## Finding a crystal with a given maximum zone-centre phonon frequency without LO shift among crystals that contain titanium

Which of 15 crystals that contain titanium has a maximum zone-centre phonon frequency without LO shift of 388.0 cm⁻¹, within 20.0 cm⁻¹? Calculations in the unnamed code with HISS answer this, one candidate after another. The table below gives the volume per atom for each candidate. These values come from earlier calculations.

```
candidate          volume per atom (Å³)
HfTi2C3 (Immm)                     10.8
Ti2SiGeO8 (I-4m2)                   9.8
TiMnIrGe (F-43m)                   13.1
TiAlPt2 (P4/mmm)                   14.5
Ti2VC3 (Immm)                       9.4
TiAlAg2 (P4/mmm)                   16.9
TiAlCu2 (P4/mmm)                   13.8
TiS2 (rutile)                      19.3
TiS (NiAs type)                    14.3
Ti2In (P6_3/mmc)                   18.1
Ti3SbO2 (P-3m1)                    12.5
Ti3C2N (I4/mmm)                     9.6
TiS2 (P4_2/mnm)                    19.3
TiSi (NiAs type)                   14.5
TiO2 (P4_2/mnm)                    10.2
```

Earlier results for crystals that contain titanium help here. In them, volume per atom and maximum zone-centre phonon frequency without LO shift mostly move in opposite directions. The choice of candidate follows from this.

1. The first crystal tried is Ti2In. The result is 289.3 cm⁻¹.
2. The result is too low. The search moves to a smaller volume per atom. The next candidate is TiAlAg2, at 16.9 Å³. It yields 236.6 cm⁻¹.
3. TiAlAg2 did not bring the value closer to the target. The rule of thumb fails in this case. So the volume per atom does not settle everything. We go on with the search. Since the result is too low, the next candidate has a smaller volume per atom. It is TiAlPt2, whose volume per atom is 14.5 Å³. The calculation gives 380.2 cm⁻¹.

This is within the tolerance of the target. This crystal is the one we were looking for.